Finding the share of N replaced by F that gives WN (WC type) a chosen lattice parameter c

Goal: find the share of N replaced by F at which the lattice parameter c of WN (WC type) equals 2.90 Å to within 0.01 Å. Method: PET-MAD-S 1.6 calculations in UPET. The available settings are 0, 5.56, 12.5 and 25 %. Values between them cannot be run.

Run 1 is at 12.5 % and gives 2.92 Å.

The value is above the target. With only one run we cannot tell which way to move, so we try 25 %. The result is 2.97 Å.

A linear estimate from the last two runs puts the target near 7.5 %. We use the closest available setting, 5.56 %. It gives 2.90 Å.

This is within the tolerance, so the search ends.